For GaInS2 (P-3m1), we look for the biaxial strain in the (0001) plane at which the in-plane stress comes to -0.784 GPa within 0.200 GPa. All runs use PBE+D3(BJ) and are done in VASP. Runs can be done at -1.5, -0.75, +0.75 and +1.5 %, but not at any setting in between or beyond.

At +1.5 %, the first result is 1.511 GPa. The value we have is too high, and we know that more stretching needs more tensile stress. That points us to +0.75 %. This run gives 0.778 GPa. From a straight line through the two latest results, the target should be reached at about -0.85 %. Running at -0.75 %, the nearest option, gives -0.835 GPa. This result is close enough, so no further runs are needed.